The exercise asked which of 10 crystals that contain boron had a refractive index of 2.36, within 0.04. The refractive index was calculated with PBEsol in VASP, one candidate at a time. The table below lists the minimum direct gap of each candidate, taken from earlier calculations.

```
candidate         minimum direct gap (eV)
BPO4 (I-4)                          7.489
BSbO4 (I-4)                         2.924
BAsO4 (I-4)                         4.843
ScB3N4 (P3m1)                       1.860
AlBN2 (Pmn2_1)                      4.439
ScBN2 (P3m1)                        1.926
BN (zinc blende)                    8.792
BBiO4 (I-4)                         1.307
Al3BN4 (P-43m)                      3.240
Al5B3N8 (Pm)                        3.789
```

Earlier data on crystals that contain boron showed a larger minimum direct gap mostly paired with a lower refractive index. The next candidate was chosen with this in mind. The search started with BN. Its refractive index was 2.15. Since the value was below the target, the search moved to a smaller minimum direct gap with BPO4, at 7.489 eV, which gave 1.62. The rule of thumb failed for BPO4, whose result moved away from the target. Since minimum direct gap evidently did not settle the matter alone, we carried on. Since the value was below the target, the search moved to a smaller minimum direct gap with BSbO4, at 2.924 eV, which gave 1.88. The last value fell short of the target, so BBiO4, with its smaller minimum direct gap of 1.307 eV, was calculated next, giving 2.38. The result was within the tolerance of the target, which identified this crystal as the one sought.